Exercise: screening crystals of three elements by mean nearest-neighbour distance

We look for a crystal with a mean nearest-neighbour distance of 2.377 Å, give or take 0.030 Å, among 11 crystals of three elements. The calculations use PET-OMAD-S in UPET and are done for one candidate at a time.

The table below lists the candidates with their mean atomic mass, which is already known.

| candidate | structure | mean atomic mass (u) |
|---|---|---|
| Ti3TaSi4 | Pmmm | 54.61 |
| Zr4In5Co2 | P2/m | 96.08 |
| Cu2PdSn | P2_1/m | 88.06 |
| Al4P2S3 | P-6m2 | 29.56 |
| Zr3TiN4 | Pm-3m | 47.20 |
| NbWMo2 | Pm | 117.16 |
| ScZrGa2 | Pmmm | 68.91 |
| Mo6SnPb | Pm-3 | 112.70 |
| RbK3Cl4 | Pm-3m | 43.07 |
| TiMoC2 | P3m1 | 41.96 |
| CaZnO2 | Pmmn | 34.36 |

Earlier calculations on crystals of three elements show that the mean nearest-neighbour distance mostly increases with the mean atomic mass. This rule, which we apply only to crystals of three elements, guides the choice.

1. A calculation for RbK3Cl4 comes first and yields 3.165 Å.
2. This is too high, so we turn to a crystal with a lower mean atomic mass: Al4P2S3, with 29.56 u. It gives 2.395 Å.

Al4P2S3 meets the target with 2.395 Å, after two runs.